This page records a search for the strain along [001] under uniaxial stress that gives Sc3GaInN5 (I4mm) a volume per atom of 11.715 Å³, within 0.005 Å³. All runs were made with PBE in SIESTA. Runs may be carried out at -1, -0.5, 0, +0.5 and +1 %, and at no other settings.

A first run at −0.5 % gives 11.666 Å³. It is known that stretching a crystal usually gives it more volume. With the current value too low, the search was therefore moved to 0 %, which gave 11.690 Å³.

From a straight line through the last two results, the target is expected near +0.52 %. The run is made at +0.5 % and gives 11.717 Å³. The target of 11.715 Å³ is reached within the tolerance. No further settings were tried.

For reference, all runs are collected below in the order in which they were made.

```
strain (%),volume per atom (Å³)
-0.5,11.666
0,11.690
0.5,11.717
```